The task is to find, among 17 crystals that contain gallium, a crystal with a minimum direct gap of 3.92 eV to within 0.10 eV. Each candidate is calculated in turn with r2SCAN in the unnamed plane-wave code. The candidates and their mean nearest-neighbour distances, known from earlier calculations, are listed below.

```json
[
  {"candidate": "Sc4GaN5", "structure": "C2/m", "mean nearest-neighbour distance (Å)": 2.2050},
  {"candidate": "V3Ga3N8", "structure": "P-6", "mean nearest-neighbour distance (Å)": 1.7877},
  {"candidate": "AlGaInP3", "structure": "Imm2", "mean nearest-neighbour distance (Å)": 2.4038},
  {"candidate": "GaInS3", "structure": "C2/m", "mean nearest-neighbour distance (Å)": 2.4289},
  {"candidate": "GaAuSiSe4", "structure": "I-4", "mean nearest-neighbour distance (Å)": 2.3588},
  {"candidate": "YSc2Ga2N5", "structure": "Imm2", "mean nearest-neighbour distance (Å)": 2.1774},
  {"candidate": "BaGaBO3F2", "structure": "P-62c", "mean nearest-neighbour distance (Å)": 1.7650},
  {"candidate": "Ga2GeTe", "structure": "I-42d", "mean nearest-neighbour distance (Å)": 2.5151},
  {"candidate": "GaAlSb2", "structure": "Pmn2_1", "mean nearest-neighbour distance (Å)": 2.6592},
  {"candidate": "ScGa2InS6", "structure": "P-3m1", "mean nearest-neighbour distance (Å)": 2.4529},
  {"candidate": "Ga2In4As3P3", "structure": "P3m1", "mean nearest-neighbour distance (Å)": 2.4876},
  {"candidate": "Al5GaP6", "structure": "Pmm2", "mean nearest-neighbour distance (Å)": 2.3699},
  {"candidate": "AlGa5As2P4", "structure": "P3m1", "mean nearest-neighbour distance (Å)": 2.3508},
  {"candidate": "GaI3O9", "structure": "P6_3", "mean nearest-neighbour distance (Å)": 1.8273},
  {"candidate": "GaIn2BN4", "structure": "Pm", "mean nearest-neighbour distance (Å)": 1.8015},
  {"candidate": "Sc3GaIn2N6", "structure": "R3", "mean nearest-neighbour distance (Å)": 2.0471},
  {"candidate": "Sc2GaInO6", "structure": "R3", "mean nearest-neighbour distance (Å)": 2.0213}
]
```

Among crystals that contain gallium, a larger mean nearest-neighbour distance has mostly gone with a smaller minimum direct gap in earlier results, which helped direct the search. For the first candidate, GaAuSiSe4, the calculation gives 1.58 eV. This is too low, so a crystal with a smaller mean nearest-neighbour distance comes next: Sc2GaInO6, whose mean nearest-neighbour distance is 2.0213 Å. It gives 3.98 eV. That places it within the tolerance, and the search concludes after two runs.